We search 12 point defects in crystals that contain zinc for a defect formation energy of 6.23 eV, with a tolerance of 0.20 eV, calculating one candidate at a time with r2SCAN+D3(BJ)-ATM in the unnamed plane-wave code. Earlier calculations give the maximum shift of a host atom of each candidate, as listed in the table below.

| candidate | crystal structure | defect | max. shift of a host atom (Å) |
|---|---|---|---|
| Zn5Cd2Se2S5 | R3m | Zn vacancy (site 1 of 5), cell of 41 atoms | 0.26 |
| MgZnSi2N4 | Pc | Mg vacancy, cell of 31 atoms | 0.22 |
| Zn3TeO6 | R3 | Zn vacancy (site 3 of 3), cell of 39 atoms | 0.15 |
| ZnSn3O4 | P-1 | Sn vacancy (site 3 of 3), cell of 31 atoms | 0.68 |
| Zn2CdO3 | P6_3mc | O vacancy (next to 3 Cd and 1 Zn), cell of 47 atoms | 0.29 |
| Zn2BiSbO6 | R-3 | Zn vacancy, cell of 39 atoms | 0.33 |
| Mg2Zn4Te5Se | P3m1 | Zn-on-Mg antisite (site 1 of 2), cell of 36 atoms | 0.17 |
| Mg2ZnO3 | P-3m1 | O vacancy (next to 6 Mg), cell of 23 atoms | 0.01 |
| ScZnAlO4 | R3m | O vacancy (next to 1 Al and 3 Sc), −3% biaxial strain in the (0001) plane, cell of 27 atoms | 0.05 |
| Zn5CdTeSe5 | Cm | Se interstitial, cell of 37 atoms | 1.04 |
| Mg5Zn2O7 | C2/m | O vacancy (next to 4 Mg and 2 Zn), cell of 55 atoms | 0.38 |
| ZnS | P6_3mc | S vacancy (site 2 of 2), cell of 31 atoms | 0.64 |

Among point defects in crystals that contain zinc, a larger maximum shift of a host atom has mostly gone with a lower defect formation energy in earlier results. This helps us decide which candidate to try.

1. The search begins with the O vacancy in Mg2ZnO3, for which the result is 7.44 eV.
2. The value lies above the target, and the next choice is therefore the Zn-on-Mg antisite in Mg2Zn4Te5Se, with a larger maximum shift of a host atom of 0.17 Å. Its result is 0.93 eV.
3. A straight line through the last two results puts the target at a maximum shift of a host atom of about 0.04 Å. Of the remaining candidates, the O vacancy in ScZnAlO4 comes nearest (0.05 Å), and it gives 7.26 eV.
4. The last two results, joined by a straight line, point to a maximum shift of a host atom near 0.07 Å. We therefore try the Zn vacancy in Zn3TeO6 (0.15 Å), the nearest remaining candidate, and obtain 6.18 eV.

That is within the tolerance, so the search ends here after four runs.